# Screening of films that contain aluminium for a target ionisation energy

Among 10 films that contain aluminium, the aim was to find one with an ionisation energy of 6.381 eV within 0.070 eV. The ionisation energy was calculated for one candidate at a time with RPBE in GPAW 26.7.0. All crystal structures had been relaxed with PBEsol before these calculations. For each candidate, the band gap was already available from earlier calculations and is listed here.

```
candidate           crystal structure                    film  band gap (eV)
AlGa2SbP2(11-20)                    –  8 Å, Sb at the surface          0.951
NaAlSi(100)                    P4/nmm                   4.1 Å          0.424
InAlN2(110)                    P4/mmm                   8.8 Å          0.565
AlAs(11-20)                  wurtzite                   6.0 Å          1.021
Al2O3(0001)                      R-3c                  17.4 Å          4.873
AlIn2P3(010)                     Imm2                  18.2 Å          1.341
Al2SbAs(110)                        –  9 Å, As at the surface          0.868
Al5Ga3B2N10(11-20)                  –   8 Å, B at the surface          2.273
GaAlN2(11-20)                    P3m1                   4.7 Å          1.723
AlGa2Sb2P(11-20)                 P3m1                   4.2 Å          1.500
```

Earlier results for films that contain aluminium showed that those with a larger band gap mostly had a higher ionisation energy. This guided the choice of candidates.

The first candidate was AlIn2P3(010), for which the ionisation energy came out as 5.224 eV. Since the value fell short of the target, the next candidate had a larger band gap. This was Al5Ga3B2N10(11-20) (2.273 eV), which gave 5.165 eV. With Al5Ga3B2N10(11-20), the value departed from the target, contrary to the guide. Since the band gap was evidently not the only influence, more candidates were tried. Since the value fell short of the target, the next candidate had a larger band gap. This was Al2O3(0001) (4.873 eV), which gave 6.386 eV. This crystal was therefore the one sought, and the search ended.